**A search of films that contain strontium for a specified electron affinity**

Which of 10 films that contain strontium has an electron affinity of 1.94 eV, within 0.08 eV? We calculated the electron affinity with r2SCAN in GPAW 26.7.0, one candidate at a time.

The band gap of each candidate, known from earlier calculations, is listed in the following table.

```
candidate       crystal structure   film  band gap (eV)
Sr2PdO3(010)                 Immm  8.0 Å           0.39
BaSrF4(100)                P4/nmm  6.3 Å           5.99
Sr3CrN3(0001)              P6_3/m  5.2 Å           0.50
SrZrO2(11-20)                 R3m  5.5 Å           0.17
SrF2(111)                fluorite  9.9 Å           7.20
SrZrO3(100)                  Pnma  8.7 Å           4.07
SrHBr(100)                 P4/nmm  6.3 Å           4.27
Sr2SeS(110)                P4/mmm  9.3 Å           2.93
SrSe(110)               rock salt  8.8 Å           2.44
SrAlSnH(11-20)               P3m1  4.5 Å           0.52
```

The choice of candidates was guided by earlier results for films that contain strontium, in which a larger band gap mostly goes with a smaller electron affinity.

For Sr2SeS(110), the first candidate, the calculation yields 1.81 eV. To raise the result, we selected a crystal with a smaller band gap: SrSe(110), at 2.44 eV. Its calculation yields 1.93 eV. This agrees with the target of 1.94 eV within the tolerance, so this crystal is the one sought, identified after two runs.